Which strain along [100] under uniaxial stress gives Ga3In2SbAs4 (I-4m2) a volume per atom of 25.920 Å³, to within 0.030 Å³? We find out by calculating with PBEsol in VASP. Here the calculations cover -1, 0, +1 and +2 % and no other settings.

At 0 %, our first calculation gives 25.973 Å³. Right now we are too high. Here the physics helps: stretching a crystal usually gives it more volume. That points us to -1 %, which gives 25.848 Å³. Here the search runs out of settings. 25.920 Å³ sits between what -1 % and 0 % give, and those two are neighbours, but each falls outside the tolerance. The best we have is 0 % at 25.973 Å³. A straight line between their results crosses 25.920 Å³ near -0.4 %.